Which of 8 films that contain magnesium has a band gap of 1.6 eV, to within 0.1 eV? The band gap is calculated with PBE in VASP, one candidate at a time. From earlier calculations, the mean nearest-neighbour distance of each candidate is already known, as listed below.

| candidate | crystal structure | film | mean nearest-neighbour distance (Å) |
|---|---|---|---|
| Mg2Zn3O5(100) | C2/m | 6.8 Å | 2.039 |
| Mg2BeCd2Te5(11-20) | R3m | 4.5 Å | 2.649 |
| CaLiMg2(110) | P4/mmm | 7.7 Å | 3.043 |
| MgSnP2(110) | I-42d | 6.3 Å | 2.498 |
| MgPb(11-20) | R-3m | 3.6 Å | 2.929 |
| BaMg2N2(110) | P2/m | 10.7 Å | 2.180 |
| Mg3ZnO4(11-20) | P3m1 | 6.6 Å | 1.927 |
| MgCd3(0001) | P6_3/mmc | 10.1 Å | 3.146 |

Earlier results for films that contain magnesium show that those with a larger mean nearest-neighbour distance mostly have a smaller band gap. We use this to guide the choice. Take BaMg2N2(110) first. Its calculated band gap is 0.0 eV. Since the value is too low, we choose Mg3ZnO4(11-20), with a smaller mean nearest-neighbour distance of 1.927 Å, and obtain 2.3 eV. From a linear estimate, a mean nearest-neighbour distance of about 2.004 Å should hit the target. Of the remaining crystals, Mg2Zn3O5(100) is closest at 2.039 Å, and its result is 1.3 eV. Taking the results so far together with the rule that has guided the search, the crystal we are looking for should have a mean nearest-neighbour distance between 1.927 Å and 2.039 Å. None of the candidates not yet tried falls within that range, so the search ends here. The closest result was that of Mg2Zn3O5(100), at 1.3 eV.